Finding the strain along [010] under uniaxial stress that gives TiAl2CoNi2 (Amm2) a chosen uniaxial stress

Suppose we need the uniaxial stress of TiAl2CoNi2 (Amm2) to be -3.4 GPa, within 0.3 GPa. We find the strain along [010] under uniaxial stress that achieves this by calculating with PBEsol in Quantum ESPRESSO 7.5 at one setting after another. Keep in mind that the search is limited to the settings -1.6, -0.8, +0.8 and +1.6 %, because runs can only be carried out at these.

To start, we try +1.6 %, which gives 3.1 GPa.

The result so far is too high. Since more stretching needs more tensile stress, the next setting should lie on the side that corrects this, so we ran -0.8 %, which gave -1.5 GPa.

Drawing a straight line through the last two results, we expect the target near -1.79 %. We take the closest setting we can, -1.6 %, and get -3.2 GPa.

The value is within the tolerance, which completes the search after three runs.